Using PBEsol in VASP 6.6.1, we determined the share of P replaced by Sb required for the density of BP (zinc blende) to equal 6.16 g/cm³ within 0.20 g/cm³. Runs are available at 0, 25, 50, 75 and 100 % and at no other settings.

We began at 25 %, which yielded 4.13 g/cm³. With the value too low and only one run available, the direction was uncertain, so a second calculation was carried out at 75 %. It gave 5.66 g/cm³. A linear estimate based on the last two runs places the target near 91 %. We therefore calculated at 100 %, the closest available setting, and obtained 6.14 g/cm³. With this value inside the tolerance, the search was concluded.